Ge2SnN4 (Pm): share of Ge replaced by Si required for a specified effective electron mass

The effective electron mass of Ge2SnN4 (Pm) depends on the share of Ge replaced by Si, and PBEsol runs in the unnamed code are used to find where it reaches 0.24 mₑ, within 0.01 mₑ. Calculations can be performed at 0, 25, 50, 75 and 100 % only.

The first run, at 0 %, gives 0.19 mₑ. Only settings on one side of the first run remain, since that run sat at the end of the range and fell below the target. Running 25 % gives 0.24 mₑ. The target is met at 25 %, with 0.24 mₑ. This took two runs.